At which pressure does the density of CoNi2RuSi8 (R3m) reach 5.348 g/cm³, within 0.010 g/cm³? PET-MAD-S 1.6 calculations in UPET 0.3.1 answer this. The set of possible settings consists of 0, 2, 4, 6 and 8 GPa and nothing in between.

The first run, at 8 GPa, gives 5.473 g/cm³. The current result is too high. We use the fact that pressure raises the density and choose 6 GPa as the next setting. This run gives 5.415 g/cm³. The linear estimate from the last two runs points to about 3.7 GPa. We run at 4 GPa, the closest available setting, and obtain 5.351 g/cm³. That is close enough to the target 5.348 g/cm³, and the search ends. It takes three runs in total.